Matching a required band gap within crystals of space group P3m1

The search covers 9 crystals of space group P3m1, and ends when a candidate with a band gap of 1.475 eV, within 0.100 eV, is found. Each HSE06@PBE calculation is done in GPAW. Structural relaxation was carried out separately, with PBEsol, before these values were calculated.

Known values of mean atomic mass for the candidates are as follows.

```
candidate    mean atomic mass (u)
YInN2                          58
Mg3Te2Se                       68
Al2BN3                         18
Mg3CdTeS3                      51
La2AsN                         92
Al3SbP2                        44
Mg3ZnSiGeO8                    26
MgZn5Te3Se3                    81
AlGa3Sb4                       90
```

The choice is guided by earlier results for crystals of space group P3m1: in these, the band gap is mostly smaller where the mean atomic mass is higher.

The search starts with Mg3CdTeS3, which gives 1.743 eV.

The result exceeds the target, so a crystal with a higher mean atomic mass is needed. YInN2, with 58 u, gives 1.509 eV.

This is the crystal being sought, so the search ends here.